Dependence of the mean nearest-neighbour distance of Be4Te3Se (P-4m2) on pressure

Calculations with HSE06 in VASP 6.6.1 are used to determine the pressure at which Be4Te3Se (P-4m2) has a mean nearest-neighbour distance of 2.306 Å, within 0.003 Å. Runs can be carried out at 0, 2, 4 and 6 GPa, and at no other settings.

A first calculation is made at 0 GPa and gives 2.371 Å. Given that pressure usually brings the atoms closer together, and that the present value is too high, the setting 2 GPa follows. Its result is 2.348 Å. From a straight line through the latest two points, the target is expected at about 5.7 GPa. The next run therefore uses 6 GPa, the closest available setting, and yields 2.308 Å. The result is close enough to the target value of 2.306 Å, so the search ends after three runs.